The task is to find the thickness of a hydrogen-capped film with (110) faces that gives SiC (zinc blende) a band gap of 1.85 eV, to within 0.03 eV. The runs use PBE in Quantum ESPRESSO. Calculations are available only at the following settings: 6.2, 7.7, 9.3 and 10.8 Å.

A first calculation at 6.2 Å yields 2.47 eV. Starting at an extreme setting gave a value above the target. The remaining candidates therefore all lie on one side, and 9.3 Å is tried next. The result is 2.04 eV. The direction was right, the step too small. A run at 10.8 Å, further on, gives 1.83 eV. Here the result meets the tolerance, and the search ends.